This entry searches 11 crystals that contain magnesium for a density of states near the Fermi level of 0.901 states/eV per atom, allowing a deviation of 0.030 states/eV per atom. Each candidate is calculated separately with r2SCAN+D3(BJ) in GPAW.

Previous calculations have established the mean nearest-neighbour distance of all candidates. The values are collected in the table that follows.

| candidate | mean nearest-neighbour distance (Å) |
|---|---|
| MgAu (CsCl type) | 2.82 |
| MgSnTeSe (P-6m2) | 2.73 |
| MgCu (CsCl type) | 2.68 |
| MgSiSb2 (P3m1) | 2.60 |
| Ba3MgO (Pm-3m) | 3.03 |
| LiMg2Ag (Heusler) | 2.85 |
| SrMg (CsCl type) | 3.61 |
| MgSiAs2 (P3m1) | 2.37 |
| Ca3MgO (Pm-3m) | 2.67 |
| Sr3MgO (Pm-3m) | 2.86 |
| LiMg2Hg (Heusler) | 2.89 |

Within crystals that contain magnesium, earlier calculations show that a higher density of states near the Fermi level mostly accompanies a larger mean nearest-neighbour distance. Candidates are chosen with this in mind.

1. The search begins with MgSiAs2. Its density of states near the Fermi level is calculated to be 0.124 states/eV per atom.
2. Since the value is too low, Ba3MgO is calculated next, its mean nearest-neighbour distance (3.03 Å) being larger. The result is 0.897 states/eV per atom.

This value agrees with the target of 0.901 states/eV per atom within the tolerance, so this crystal is the one sought.